The task is to identify, among 9 films with (110) faces, a crystal whose ionisation energy equals 4.8 eV within 0.1 eV. Calculations are performed with HSE06@PBE in GPAW 26.7.0 for one candidate at a time. Before these calculations, the crystal structures had been relaxed with PBE.

The starting point is the band gap of the candidates, taken from earlier calculations and given in the following table.

| candidate | crystal structure | film | band gap (eV) |
|---|---|---|---|
| SnPbO2(110) | Imma | 3.9 Å | 2.22 |
| KCl(110) | CsCl type | 8.1 Å | 5.36 |
| MgTe(110) | zinc blende | 6.9 Å | 3.06 |
| LiCl(110) | rock salt | 3.6 Å | 6.52 |
| BN(110) | – | 9 Å, B at the surface | 3.78 |
| LiSi2N3(110) | Cmc2_1 | 9.2 Å | 4.94 |
| CsTlBrCl(110) | P4mm | 10.3 Å | 3.96 |
| CaO(110) | rock salt | 6.8 Å | 3.66 |
| CsKTe3(110) | Cmc2_1 | 13.9 Å | 1.25 |

In earlier results for films with (110) faces, those with a larger band gap have mostly shown a higher ionisation energy too, and the selection of candidates relies on this.

For CaO(110), with which the search opens, the result is 5.0 eV.

Because the last result is too high, we move to MgTe(110), whose band gap of 3.06 eV is smaller. The calculation yields 6.2 eV.

For MgTe(110) the result departs from the target instead of approaching it, so the band gap cannot be all that matters. The search goes on from here. Because the last result is too high, we move to CsKTe3(110), whose band gap of 1.25 eV is smaller. The calculation yields 4.8 eV.

This lies within the tolerance around the target of 4.8 eV, so this crystal is the one sought, found after three runs.